**Screening of sodium-doped crystals for change in volume per atom**

Calculations with PBEsol in the unnamed code, made for one candidate at a time, are used to identify which of 10 sodium-doped crystals has a change in volume per atom of 2.00 %, within 0.10 %. For each candidate, the distance to the site's neighbours is known from earlier calculations and is given here.

```
candidate  crystal structure                      defect  mean distance to neighbours (Å)
LiZrAlPd               F-43m  Na-doped, cell of 32 atoms                            2.789
HfW2             cubic Laves  Na-doped, cell of 24 atoms                            3.173
K2PdCl4               P4/mmm  Na-doped, cell of 28 atoms                            3.077
W                        bcc  Na-doped, cell of 32 atoms                            2.770
SiC                   P6_3mc  Na-doped, cell of 32 atoms                            2.229
MgIn2S4               spinel  Na-doped, cell of 28 atoms                            2.600
KNbO3                   Amm2  Na-doped, cell of 30 atoms                            2.824
Li7TaO6                   R3  Na-doped, cell of 28 atoms                            2.193
FeNi3             Cu3Au type  Na-doped, cell of 32 atoms                            2.553
BiFeO3                   R3c  Na-doped, cell of 40 atoms                            2.218
```

For sodium-doped crystals, earlier results indicate that the change in volume per atom is mostly smaller where the distance to the site's neighbours is larger. This trend guides the choice.

For the first candidate, Na-doped HfW2, the change in volume per atom comes out as 0.10 %. The value is below the target. Moving to a smaller distance to the site's neighbours, the search turns to Na-doped W (2.770 Å), which gives 0.18 %. Too low a result leads to Na-doped SiC, a candidate with a smaller distance to the site's neighbours (2.229 Å). The calculation gives 2.72 %. Since the result exceeds the target, the next candidate is Na-doped FeNi3, with a larger distance to the site's neighbours of 2.553 Å. Its result is 1.98 %. Since its value falls within the tolerance, this crystal is the one sought.